Out of 13 crystals of the CsCl type, which has a mean nearest-neighbour distance of 2.861 Å, within 0.010 Å? I computed candidates one after another with r2SCAN+rVV10 in the unnamed plane-wave code. The table gives the mean atomic mass, known beforehand for all candidates.

| candidate | mean atomic mass (u) |
|---|---|
| ScAg | 76.4 |
| AlIr | 109.6 |
| CdAg | 110.1 |
| NiGe | 65.7 |
| HfPt | 186.8 |
| ZrPt | 143.2 |
| FeCo | 57.4 |
| MnPt | 125.0 |
| AlRu | 64.0 |
| AlRh | 64.9 |
| TiCo | 53.4 |
| AlAg | 67.4 |
| LiAg | 57.4 |

Earlier results for crystals of the CsCl type show that a higher mean atomic mass mostly goes with a larger mean nearest-neighbour distance, which guides the choice here.

I started with MnPt. Its mean nearest-neighbour distance comes out as 2.686 Å.

As the value fell short of the target, HfPt, whose mean atomic mass is higher at 186.8 u, was calculated next and gave 2.862 Å.

It matches 2.861 Å, which ends the search after two runs.